Cd4Te3Se (P3m1): finding the biaxial strain in the (0001) plane that gives the wanted mean nearest-neighbour distance

I want to know at which biaxial strain in the (0001) plane the mean nearest-neighbour distance of Cd4Te3Se (P3m1) reaches 2.8228 Å, within 0.0020 Å. I answer this with MACE-MPA-0 calculations in MACE 0.3.16. The available runs cover -2, -1, 0, +1 and +2 % and nothing in between.

Starting at -1 %, I obtain 2.8002 Å. With the value too low, I used what is known from physics: stretching a crystal usually moves its atoms apart. That pointed me to 0 %, and the run gave 2.8110 Å.

By a linear estimate from the last two runs, the target lies near +1.1 %. I run the closest available setting, +1 %, and get 2.8221 Å. That is within the tolerance, so I ended the search here after three runs.